How the biaxial strain in the (0001) plane was adjusted to set the volume per atom of LaAl2BiO6 (R32)

Our goal was a volume per atom of 10.76 Å³, within 0.03 Å³, for LaAl2BiO6 (R32). The question was which biaxial strain in the (0001) plane gave this, and we found out by calculation with r2SCAN+D3(BJ)-ATM in the unnamed plane-wave code. We could only run calculations at -1, 0, +1 and +2 %, so we limited the search to these settings.

As a starting point we chose +2 %. The result was 11.10 Å³.

At this point the value was too high. We knew that stretching a crystal usually gives it more volume, so we chose 0 % as the next setting, on the side that this pointed to. It gave 10.77 Å³. This was within the tolerance, so the search stopped here.